### Mean nearest-neighbour distance of ScSbTeSe2 (single layer) as a function of biaxial strain in its plane

This part of the data set records a search for the biaxial strain in its plane that brings the mean nearest-neighbour distance of ScSbTeSe2 (single layer) to 2.8282 Å, to within 0.0009 Å, using calculations with PBE in GPAW. Because runs are possible only at 0, +0.5, +1 and +2 %, any setting outside this list lies beyond what the data set can address.

The search begins at 0 %, where the result is 2.8187 Å. The value so far was too low, and since stretching a crystal usually moves its atoms apart, the search moved to +1 %, which gave 2.8279 Å. The result falls within the tolerance around the target 2.8282 Å, which ended the search after two runs.